The strain along [010] under uniaxial stress required for a chosen volume per atom in SiGe5SnC5 (Pm)

We wish to determine the strain along [010] under uniaxial stress for which SiGe5SnC5 (Pm) has a volume per atom of 14.552 Å³, allowing a tolerance of 0.006 Å³. Each trial is a calculation with MACE-MPA-0, carried out in MACE. Runs may be carried out at -1, -0.5, 0, +0.5 and +1 %, and at no other settings.

At 0 %, the initial run gives 14.523 Å³.
As the value found so far is too low and stretching a crystal usually gives it more volume, the search continues with +0.5 %. The result at this setting is 14.556 Å³.
This agrees with the target within the tolerance, and the search concludes.
An interpolation between the runs places the exact value 14.552 Å³ at roughly +0.439 %.